This section identifies a crystal among 9 crystals of four elements whose effective electron mass equals 0.637 mₑ within 0.060 mₑ. Each candidate is calculated in turn with mBJ in VASP 6.6.1. We relax all crystal structures with PBEsol before these calculations. Earlier calculations give the following values of band gap for the candidates.

```
candidate   structure  band gap (eV)
SiGeAs2O         P2_1            1.2
Sc2GaInO6       P-6m2            4.3
TiSi2SnO8       I-4m2            3.7
Al2GaSb2P        P3m1            0.8
NaLiAs2Se4         Cm            0.7
YSc2AlN4         P2/m            1.2
ZrSnPb2O6        I4mm            3.4
CdCo2SnO6          R3            2.9
YSc3InN5           Cm            1.7
```

Among crystals of four elements, earlier results indicate that the band gap and the effective electron mass mostly rise together, with a larger band gap pointing to a larger effective electron mass. This guides the search.

1. SiGeAs2O comes first, with a calculated effective electron mass of 0.372 mₑ.
2. The value falls short of the target. We therefore choose CdCo2SnO6, whose band gap is larger at 2.9 eV, and obtain 1.659 mₑ.
3. A straight line through the last two results puts the target at a band gap of about 1.6 eV. Of the remaining candidates, YSc3InN5 comes closest (1.7 eV) and gives 0.474 mₑ.

The search does not yield a crystal. By the guiding rule and the computed results, a suitable crystal has a band gap above 1.7 eV and below 2.9 eV. None of the candidates left untried meets this condition. The nearest value among the results belongs to YSc3InN5 and amounts to 0.474 mₑ.